I want to find which of the 9 crystals that contain zirconium reaches a band gap of 5.158 eV, within 0.100 eV. To answer this I calculate one candidate at a time with r2SCAN in the unnamed plane-wave code.

For each candidate I already have the mean atomic mass:

| candidate | mean atomic mass (u) |
|---|---|
| ZrTa5C6 (P-3m1) | 89.00 |
| ZrGe2SnO8 (P-1) | 40.27 |
| ZrRuPb2O6 (Fm-3m) | 70.27 |
| Zr4Ni3PdSn4 (P-43m) | 93.52 |
| MgZrO3 (R-3) | 32.71 |
| ZrHf2SnPb4O12 (Amm2) | 79.39 |
| Zr2Ge2TeO (P4mm) | 78.55 |
| Zr2HfSnTe2O6 (Fmm2) | 69.24 |
| LuYZr2O7 (Imma) | 50.76 |

Earlier results for crystals that contain zirconium show that those with a higher mean atomic mass mostly have a smaller band gap. This relation guides the choice among the candidates.

For ZrTa5C6, the first candidate, I get 0.000 eV. Since the result is below the target, I picked a crystal with a lower mean atomic mass: MgZrO3, at 32.71 u. It gives 5.104 eV. The result meets the target value 5.158 eV, so this is the crystal I was looking for.